### A search among crystals of space group Imm2 for a crystal with a given band gap

Which of 10 crystals of space group Imm2 has a band gap of 5.26 eV, within 0.10 eV? We calculate the band gap one candidate at a time with HSE06 in VASP. The crystal structures used here had been relaxed beforehand with a different method, PBEsol. The mean atomic mass is already known for every candidate and is listed in the table below.

```
candidate  mean atomic mass (u)
Cs3KAg4O4                 77.78
ScAl2InO6                 30.97
Cd2PbTe3                 135.80
Si3SnO8                   27.58
Cd2PbS3                   88.03
Cd2PbSe3                 111.49
Cd3Te2Se                 111.90
ZnCdHgTe3                126.86
Zn2BeTe3                  87.10
SrSc2TiO6                 32.14
```

For crystals of space group Imm2, earlier results indicate that the band gap is mostly smaller where the mean atomic mass is higher, and the search made use of this. The first candidate is SrSc2TiO6, whose band gap comes out as 4.46 eV. The value falls short of the target, so the next candidate has a lower mean atomic mass. This is Si3SnO8, with 27.58 u, and it gives 5.32 eV. This crystal therefore meets the target of 5.26 eV, which completes the search after two runs.